For ZnGa2Se4 (Ama2), the biaxial strain in the (001) plane is sought at which the mean nearest-neighbour distance equals 2.4100 Å to within 0.0004 Å. The runs use PET-MAD-S 1.6 in UPET 0.3.1. Calculations can be done at -1, -0.5, 0, +0.5 and +1 % and at no other setting.

The first value, obtained at +1 %, is 2.4120 Å. It is known that stretching a crystal usually moves its atoms apart. With the current value too high, the search continues at 0 %, which yields 2.4080 Å. A straight line through the last two runs reaches the target at about +0.50 %. The nearest setting available is +0.5 %, which gives 2.4099 Å. The result lies close enough to 2.4100 Å, so the search stops after three runs.